### Search among crystals that contain tungsten for a wanted formation energy

Question: which of 15 crystals that contain tungsten has a formation energy of -0.41 eV/atom, within 0.02 eV/atom? The formation energy is calculated for one candidate at a time with PET-OMat-S+D3(BJ) in UPET. Known mean nearest-neighbour distance per candidate, taken from previous calculations:

```
candidate,mean nearest-neighbour distance (Å)
W2TeSe3 (Pmn2_1),2.5676
W2TeSe3 (P-6m2),2.5848
W2Mo2Te3S5 (Cm),2.4776
W3MoTe3Se4S (Pm),2.5506
WMoTe4 (P-6m2),2.7186
W2MoSeS5 (Cm),2.4150
W3MoTe2Se5S (Pm),2.5327
W2TeS3 (Pmc2_1),2.4587
W2Se3S (Pmn2_1),2.4921
W3MoTe2Se4S2 (Pm),2.5033
WMoSe3S (P2_1/m),2.4653
WSe2 (Pmn2_1),2.5462
W4Se3S5 (Cm),2.4372
WTeSe (R3m),2.6054
W4Se3S5 (P1),2.4366
```

Among crystals that contain tungsten, those with a larger mean nearest-neighbour distance have mostly had a higher formation energy in earlier results. The choice follows this trend.

First run on W2Se3S: -0.65 eV/atom.

A larger mean nearest-neighbour distance should raise the result. Candidate W2TeSe3 (P-6m2) (2.5848 Å) gives -0.42 eV/atom.

The target was -0.41 eV/atom, and this crystal meets it. Search stopped after two runs.